**Locating the strain along [100] under uniaxial stress that yields a desired minimum direct gap for BPO4 (I-4)**

We determine the strain along [100] under uniaxial stress at which BPO4 (I-4) attains a minimum direct gap of 8.495 eV to within 0.005 eV, using r2SCAN in VASP 6.6.1. The accessible settings are restricted to -0.5, 0, +0.5 and +1 %.

The first run, at 0 %, gives 8.467 eV.

The value is too low. To learn which way to move, a second run at −0.5 % is made, giving 8.494 eV.

This value falls inside the tolerance, which concludes the search.